We are given 10 crystals that contain selenium and wish to find one whose formation energy lies within 0.0200 eV/atom of 0.1606 eV/atom. The formation energy is computed for a single candidate at a time, with PBE in CP2K 2026.2. Earlier calculations have provided the volume per atom for every candidate. These are collected in the following table.

| candidate | volume per atom (Å³) |
|---|---|
| WSe3 (P4/nmm) | 37.7 |
| SnPbSeS (R3m) | 27.8 |
| Hg5Se3S2 (I-4m2) | 29.3 |
| Ge4SeS3 (C2/m) | 20.9 |
| HfSnSe2S2 (P1) | 22.7 |
| CdSeO4 (Cmcm) | 15.3 |
| TaSeO (Pmn2_1) | 17.3 |
| Sc3Ge2SbTe4Se4 (C222) | 27.9 |
| Tl3AsSe3 (R3m) | 31.7 |
| Zn8Te3Se2S3 (Pm) | 24.6 |

In earlier results for crystals that contain selenium, those with a larger volume per atom have mostly had a higher formation energy, so we choose candidates with this in mind.

The search opens with Hg5Se3S2, which gives −0.1773 eV/atom.

To bring the value up, we move to Tl3AsSe3, whose volume per atom of 31.7 Å³ is larger. Its result is −0.3145 eV/atom.

This result for Tl3AsSe3 runs against the rule of thumb, showing that other things besides the volume per atom matter. The search continues. Since the value is too low, we choose WSe3, with a larger volume per atom of 37.7 Å³, and obtain 0.1545 eV/atom.

This crystal is therefore the one we wanted, found after three runs.